Locating a desired bulk modulus among crystals that contain silicon

Calculations with PBE in CP2K, performed for one candidate at a time, were used to find which of 16 crystals that contain silicon has a bulk modulus of 36.71 GPa, within 7.00 GPa. As a starting point, the following table gives the formation energy of each candidate from earlier calculations.

```
candidate           formation energy (eV/atom)
Si2CO6 (C2)                            -2.0390
Si7Sn (P-43m)                           0.0921
MoSiO4 (Cmmm)                          -2.1079
HfSiGeSnO8 (Cmm2)                      -2.1499
SiGe2 (C2/m)                            0.0135
SrSi2 (I4_1/amd)                       -0.3098
Si3Ge4Pb (P-43m)                        0.1583
SiGe2 (Pmn2_1)                          0.0361
TiSi2Ge4Sn (P-42m)                      0.2089
FeSi2 (fluorite)                       -0.1937
FeCo2Si (Heusler)                      -0.3340
SiSn2Pb (P3m1)                          0.2194
SiGePb2 (R3m)                           0.3394
TiIrSi2 (P4/mmm)                       -0.4826
Si5GeSn2 (Pmm2)                         0.1190
NiPtSi (I-4m2)                         -0.5544
```

For crystals that contain silicon, earlier results indicate that the bulk modulus is mostly lower where the formation energy is higher. This served as a guide in the search.

The first candidate, FeSi2, gives a bulk modulus of 172.02 GPa. Next, SiGePb2 was chosen for its higher formation energy of 0.3394 eV/atom, since the previous value was too high. It yields 37.98 GPa. No other candidates were needed, because this crystal meets the target of 36.71 GPa within the tolerance.